At which biaxial strain in the (0001) plane does the strain normal to the plane of Ti2PbC (P6_3/mmc) come to 0.4 %, within 0.1 %? This question is answered here with PBEsol calculations in GPAW 26.7.0. Only the settings -1.5, -0.75, +0.75 and +1.5 % were available for the runs.

Starting at +0.75 %, the calculation returns -0.4 %. It is known that a crystal that is stretched in a plane usually gets thinner across it. As the current value was too low, this pointed towards -1.5 %, and that run returned 0.8 %. From a linear estimate based on the last two runs, the target should be reached at about -0.75 %. Running at the nearest available setting, -0.75 %, gives 0.4 %. This is close enough to the target of 0.4 %, so the search ended after three runs.